Screening crystals of three elements by Debye temperature

The target is a Debye temperature of 322.5 K, with a tolerance of 30.0 K. We compute candidates from 12 crystals of three elements one after the other, using MACE-MPA-0 in MACE. For each candidate, the mean nearest-neighbour distance is known from earlier calculations. The table lists these values.

```
candidate,structure,mean nearest-neighbour distance (Å)
Al2CO,P-4m2,1.933
HfTi2C3,I4/mmm,2.151
Hf3Bi2S3,P-62m,2.654
TiAlN2,P4/mmm,2.076
Be3CdO4,I-42m,1.755
ScAuSn,half-Heusler,2.829
Li4MgHg3,Im-3m,2.877
AlGa2As3,Cm,2.479
MgZn2O3,P6_3mc,1.997
NbAlO4,Pbcn,1.905
Mg3Hg2Se5,I-4m2,2.634
YInN2,P4/mmm,2.404
```

Among crystals of three elements, a larger mean nearest-neighbour distance has mostly gone together with a lower Debye temperature in earlier results, and the search makes use of this.

1. The first candidate is TiAlN2, and its Debye temperature comes out as 874.5 K.
2. The result lies above the target. We move to a larger mean nearest-neighbour distance and choose Li4MgHg3 (2.877 Å), which yields 184.6 K.
3. From a linear estimate through the last two points, the target lies at a mean nearest-neighbour distance of about 2.717 Å. Hf3Bi2S3, at 2.654 Å, comes closest and returns 211.0 K.
4. To raise the result, we pick AlGa2As3, whose mean nearest-neighbour distance is smaller at 2.479 Å. The calculation gives 309.2 K.

This crystal matches the target of 322.5 K, and the search stops after four runs.